The search concerns which of 13 crystals of space group I4/mcm has a mean nearest-neighbour distance of 2.80 Å to within 0.03 Å. Candidates are evaluated one by one using PBEsol in the unnamed code.

The following table gives the mean atomic mass of each candidate, which is known in advance.

<table>
<tr><th>candidate</th><th>mean atomic mass (u)</th></tr>
<tr><td>RbIn2Au4</td><td>157.57</td></tr>
<tr><td>SrRuO3</td><td>47.34</td></tr>
<tr><td>Zr2Ir</td><td>124.89</td></tr>
<tr><td>Al5Pd</td><td>40.22</td></tr>
<tr><td>La2Zn</td><td>114.40</td></tr>
<tr><td>Ga2Ge</td><td>70.69</td></tr>
<tr><td>TiRu2</td><td>83.34</td></tr>
<tr><td>GaTlTe2</td><td>132.33</td></tr>
<tr><td>BaZrO3</td><td>55.31</td></tr>
<tr><td>KFeF3</td><td>30.39</td></tr>
<tr><td>CsAgF3</td><td>59.55</td></tr>
<tr><td>InS</td><td>73.44</td></tr>
<tr><td>TiSi2</td><td>34.68</td></tr>
</table>

The choice of candidates is guided by earlier results for crystals of space group I4/mcm, in which those with a higher mean atomic mass mostly show a larger mean nearest-neighbour distance. The first candidate, TiRu2, yields a mean nearest-neighbour distance of 2.52 Å. A higher mean atomic mass is sought next because the value is too low, and Zr2Ir, with a mean atomic mass of 124.89 u, gives 2.79 Å. This crystal is therefore the one sought, and the search was ended after two runs.